# Tuning the maximum zone-centre phonon frequency without LO shift of MoSeS (single layer) by biaxial strain in its plane

At which biaxial strain in its plane does MoSeS (single layer) have a maximum zone-centre phonon frequency without LO shift of 404.8 cm⁻¹, within 1.0 cm⁻¹? This is determined with PET-OMAD-S calculations in UPET. Calculations can be set up at 0, +1.2, +2.4 and +4.8 % and at no other settings.

The first run, at 0 %, gives 428.9 cm⁻¹. The first run already used a setting at the end of the range, and its value came out too high. That leaves only the settings on one side of it, so the next run uses +2.4 %. It gives 418.5 cm⁻¹. A linear estimate from the last two runs puts the target at about +5.6 %. The run at +4.8 %, the closest setting, gives 405.3 cm⁻¹. With this result inside the tolerance, the search ends. It took three runs.